The question here is which of 8 crystals with the rock-salt structure that contain sulfur has a density of states near the Fermi level of 0.209 states/eV per atom, within 0.005 states/eV per atom, with the density of states near the Fermi level calculated for one candidate at a time at the PBEsol level in SIESTA. Previous calculations have established the mean nearest-neighbour distance for each candidate, and the table that follows gathers these results.

| candidate | mean nearest-neighbour distance (Å) |
|---|---|
| ZnS | 2.5073 |
| LaS | 2.9134 |
| InS | 2.8126 |
| KS | 3.1733 |
| YS | 2.7328 |
| ScS | 2.5768 |
| GaS | 2.6039 |
| CuS | 2.4113 |

Since earlier results for crystals with the rock-salt structure that contain sulfur show that those with a larger mean nearest-neighbour distance mostly have a higher density of states near the Fermi level, the mean nearest-neighbour distance of each candidate offered a guide to where its density of states near the Fermi level would lie.

Calculated first, YS has a density of states near the Fermi level of 0.432 states/eV per atom. The value lies above the target, which points to a candidate whose mean nearest-neighbour distance is smaller. For GaS, with 2.6039 Å, the result is 0.416 states/eV per atom. Because the last value is too high, ScS is chosen next for its smaller mean nearest-neighbour distance of 2.5768 Å, yielding 0.498 states/eV per atom. With ScS the search moves away from the target, which indicates that the mean nearest-neighbour distance alone does not decide the outcome. As the result exceeds the target, the search turns to a crystal with a smaller mean nearest-neighbour distance, namely ZnS (2.5073 Å), and obtains 0.210 states/eV per atom. This crystal is therefore the one that was sought, and the search ended there.